Problem: at which biaxial strain in the (010) plane does the density of Si (C2/m) reach 2.143 g/cm³, within 0.005 g/cm³? We answer this with calculations using Stillinger-Weber in LAMMPS. Only the settings 0, +1.2, +2.4 and +3.6 % are available for the calculations.

The first run is at 0 %. It gives 2.207 g/cm³. The value so far is too high. We know that stretching a crystal usually lowers its density. This tells us which side to search. The next setting is +1.2 %, and it gives 2.176 g/cm³.

From the last two points, a straight line predicts the target at roughly +2.5 %. We choose +2.4 %, which is closest. The result is 2.145 g/cm³. This lies within the tolerance, so we are done.